Among 9 crystals of space group R3m that contain phosphorus, we search for one with a density of 5.00 g/cm³ within 0.07 g/cm³, calculating each candidate separately with r2SCAN in the unnamed plane-wave code. Already available for each candidate is its mean atomic mass, as listed here.

<table>
<tr><th>candidate</th><th>mean atomic mass (u)</th></tr>
<tr><td>Al3Ga2Sb2P3</td><td>56</td></tr>
<tr><td>Ga4SbAsP2</td><td>67</td></tr>
<tr><td>Be2Pb2As3P</td><td>86</td></tr>
<tr><td>Al7As5P2</td><td>45</td></tr>
<tr><td>Ga8As4P3N</td><td>60</td></tr>
<tr><td>AlIn3As2P2</td><td>73</td></tr>
<tr><td>GaIn6P7</td><td>70</td></tr>
<tr><td>In4SbP3</td><td>84</td></tr>
<tr><td>Al5As2PN2</td><td>34</td></tr>
</table>

Earlier results for crystals of space group R3m that contain phosphorus show that those with a higher mean atomic mass mostly have a higher density. This guides the choice of the next candidate.

We begin with Al7As5P2 and obtain 3.34 g/cm³. To bring the value up, the next candidate has a higher mean atomic mass: AlIn3As2P2 (73 u). It returns 4.72 g/cm³. By a straight line through the two latest results, the target lies near a mean atomic mass of 79 u. Trying In4SbP3 (84 u) gives 5.00 g/cm³. That result matches the target of 5.00 g/cm³, and the search stops after three runs.